# Selection of a crystal by maximum gap near the Fermi level from point defects in crystals that contain selenium

Which of 15 point defects in crystals that contain selenium has a maximum gap near the Fermi level of 0.37 eV, within 0.05 eV? To answer this, LDA calculations in VASP 6.6.1 were run for one candidate at a time. Each candidate's change in volume per atom, as obtained in earlier calculations, is given in the following table.

```
candidate   crystal structure                      defect  change in volume (%)
Zn4SeS3                  P3m1  Cl-doped, cell of 32 atoms                   1.7
MgZn3Se3S                  Pm  Al-doped, cell of 32 atoms                   1.5
Cd4Te2SeS                Pmm2                    6.25% Ag                  -0.9
WMoSe3S                  P3m1                      25% Bi                   3.8
BeCdSeS                   R3m  Sb-doped, cell of 28 atoms                   2.4
WSeS                    P-3m1                     12.5% P                  -1.6
Mg5Te3Se2                R-3m  Mn-doped, cell of 30 atoms                  -0.6
Pb4Te2SeS                 R3m                    6.25% Al                  -1.8
Sn4SeS7                   R3m  Cl-doped, cell of 24 atoms                   0.2
ZnCdSe2                  P3m1  As-doped, cell of 36 atoms                  -0.3
Mg6ZnCdSe8               Cmmm  Na-doped, cell of 32 atoms                   0.7
MgCdSeS                   R3m                      25% Br                   3.6
Cd8Se7S                    Pm                    7.14% As                  -0.2
Mg4Se3S                   R3m  Cl-doped, cell of 32 atoms                   0.2
Zn4CdSe2S3                R3m  As-doped, cell of 30 atoms                  -0.3
```

The choice of candidates followed a trend seen in earlier results for point defects in crystals that contain selenium: where the change in volume per atom was larger, the maximum gap near the Fermi level was mostly larger as well. The search began with Cd4Te2SeS with 6.25% Ag, which gave 0.27 eV. Below target, so the search moved to a larger change in volume per atom: Mn-doped Mg5Te3Se2 (-0.6 %) gave 0.24 eV. Mn-doped Mg5Te3Se2 did not follow the rule of thumb: its result moved away from the target. Factors besides the change in volume per atom played a part, and further candidates were calculated. Since the value fell short of the target, Cd8Se7S with 7.14% As was chosen for its larger change in volume per atom of -0.2 %. Its result was 0.34 eV. With this result inside the tolerance, the crystal was identified and no further candidates were examined. The search used three runs.